**A search for a target density of SiC (R3m) by adjusting the biaxial strain in the (0001) plane**

Using EDIP in LAMMPS, we search for the biaxial strain in the (0001) plane that gives SiC (R3m) a density of 3.10 g/cm³, within 0.01 g/cm³. The choice is limited to 0, +1.2, +2.4 and +3.6 %, because runs were possible only at these settings.

A first run at 0 % results in 3.21 g/cm³. Up to this point the value was too high. It is known that stretching a crystal usually lowers its density, so the search moved to +1.2 % and obtained 3.15 g/cm³. A straight line through the last two runs reaches the target at about +2.2 %. The nearest available setting is +2.4 %, which gives 3.10 g/cm³. This is within the tolerance, so the search ended after three runs.